Which of 11 crystals of space group Fm-3m that contain chlorine has an effective electron mass of 0.28 mₑ, within 0.02 mₑ? We calculate the effective electron mass for one candidate at a time with r2SCAN in VASP.

The table below shows the band gap of each candidate, as found in earlier calculations.

\begin{tabular}{lr}
\hline
candidate & band gap (eV) \\
\hline
Cs2PtCl6 & 2.27 \\
Cs2NaSbCl6 & 3.40 \\
Cs2SnCl6 & 3.21 \\
Na2SnCl6 & 2.89 \\
Rb2InAgCl6 & 1.52 \\
Rb2SnCl6 & 3.06 \\
K2SnCl6 & 2.98 \\
CsTlCl3 & 1.25 \\
K2AuSbCl6 & 0.33 \\
K3LaCl6 & 5.23 \\
Li6VBr2Cl6 & 2.59 \\
\hline
\end{tabular}

Earlier results for crystals of space group Fm-3m that contain chlorine link the two properties: a larger band gap usually means a larger effective electron mass. We use this to choose. First comes Rb2SnCl6, with a result of 0.52 mₑ. Since the value is too high, the next candidate has a smaller band gap. That is Cs2PtCl6, with 2.27 eV. Its result is 0.91 mₑ. Cs2PtCl6 breaks the rule, since its result moved away from the target. The band gap alone does not decide. We continue. We need to come down, so we choose CsTlCl3, whose band gap is smaller, at 1.25 eV. This gives 0.32 mₑ. That is too high. So we take a crystal with a smaller band gap: K2AuSbCl6, at 0.33 eV. It gives 0.27 mₑ. The target was 0.28 mₑ, and this crystal meets it. We stop after four runs.